**Screening crystals of space group P-4m2 that contain platinum for a target density of states near the Fermi level**

This memo tracks a search over 10 crystals of space group P-4m2 that contain platinum. Target density of states near the Fermi level: 0.788 states/eV per atom, within 0.030 states/eV per atom. Runs use PBE in Quantum ESPRESSO, one crystal at a time. From earlier calculations, the volume per atom of every candidate is known. It is listed below.

```
candidate    volume per atom (Å³)
FeCoNi3Pt3                  12.98
Hf2CoPt3Si4                 15.42
CrFeNi3Pt3                  13.18
NiPd2PtGe2                  15.04
Co2PdPtSi2                  13.83
TiFeNi3Pt3                  13.38
MnFeNi3Pt3                  13.25
Fe2Co3Pt3                   13.12
FeNi3PdPt3                  13.49
Fe2Ni3Pt3                   13.17
```

Guide for the choice: among crystals of space group P-4m2 that contain platinum, a larger volume per atom has mostly come with a lower density of states near the Fermi level in earlier results.

The first run is on Hf2CoPt3Si4. It gives 0.556 states/eV per atom. The result is below target. We move to a smaller volume per atom and pick NiPd2PtGe2 (15.04 Å³). Result: 0.178 states/eV per atom. NiPd2PtGe2 went the wrong way. So the volume per atom is not all that counts. We go on. To bring the value up we choose a smaller volume per atom: TiFeNi3Pt3 has 13.38 Å³ and gives 0.530 states/eV per atom. Too low. Next is a crystal with a smaller volume per atom: Fe2Co3Pt3, at 13.12 Å³. It gives 0.800 states/eV per atom. This is the crystal that was looked for. The search ends after four runs.